Using SIESTA with AM05, a series of runs is made to locate the biaxial strain in the (0001) plane at which the strain normal to the plane of ZnS (P6_3mc) matches 1.188 % to within 0.100 %. The available runs are restricted to -1.6, -0.8, +0.8 and +1.6 %.

The first run, at −0.8 %, gives 0.613 %. The value so far is too low. Since a crystal that is stretched in a plane usually gets thinner across it, the next setting lies on the side this indicates, and −1.6 % gives 1.230 %. With this the target of 1.188 % is met to within tolerance, and no further runs are needed.